Search over pressure for a chosen lattice parameter a in H2C9S2N2Cl2 (P-1)

For H2C9S2N2Cl2 (P-1), the pressure giving a lattice parameter a of 5.90 Å within 0.01 Å is sought by calculation (r2SCAN+D3(BJ), the unnamed code). Runs can be set up at 0, 0.5, 1, 1.5 and 2 GPa. Intermediate settings are not possible.

Initial setting 0 GPa. Result: 6.09 Å. So far the value is too high. The next run uses 0.5 GPa, chosen because pressure usually shortens the lattice parameters. It gives 6.02 Å.

From a linear estimate through the last two points, the target lies at about 1.36 GPa. The nearest setting available is 1.5 GPa, which gives 5.93 Å. Straight-line estimate: 1.83 GPa. Next run at the nearest available setting, 2 GPa. Result 5.90 Å. That meets the target 5.90 Å within tolerance. Search stopped after four runs.